Using VASP with PBE+D3(BJ), we calculate the density of 12 crystals of space group Cmmm one at a time, until one reaches 6.6 g/cm³ within 0.2 g/cm³. Below, every candidate appears with its known mean atomic mass.

<table>
<tr><th>candidate</th><th>mean atomic mass (u)</th></tr>
<tr><td>TiAl2</td><td>33.94</td></tr>
<tr><td>WBr2Cl2</td><td>82.91</td></tr>
<tr><td>KGe2</td><td>61.45</td></tr>
<tr><td>WC</td><td>97.93</td></tr>
<tr><td>CaSe</td><td>59.52</td></tr>
<tr><td>TiAs</td><td>61.39</td></tr>
<tr><td>Te</td><td>127.60</td></tr>
<tr><td>NaI</td><td>74.95</td></tr>
<tr><td>C3O</td><td>13.01</td></tr>
<tr><td>H2Se</td><td>27.00</td></tr>
<tr><td>C4F</td><td>13.41</td></tr>
<tr><td>Ge</td><td>72.63</td></tr>
</table>

Among crystals of space group Cmmm, a higher mean atomic mass has mostly gone with a higher density in earlier results, and the search uses this as a guide.

1. A first run on C3O yields 2.5 g/cm³.
2. Too low. Moving to a higher mean atomic mass, we try CaSe (59.52 u) and get 4.2 g/cm³.
3. The linear estimate from the last two results is a mean atomic mass of about 125.18 u. Te, with 127.60 u, is nearest among those left and gives 7.0 g/cm³.
4. Above target, so we choose a lower mean atomic mass. WC (97.93 u) gives 14.3 g/cm³.
5. Against expectation, WC took the value away from the target. Clearly more than mean atomic mass matters here, and the search goes on. With the result too high, we turn to KGe2, which has a lower mean atomic mass (61.45 u). Result: 3.7 g/cm³.
6. A straight line through the last two results puts the target at a mean atomic mass of about 71.43 u. Of the candidates left, Ge comes nearest with 72.63 u, and it gives 6.5 g/cm³.

Here the search ends, since this is the crystal that was looked for.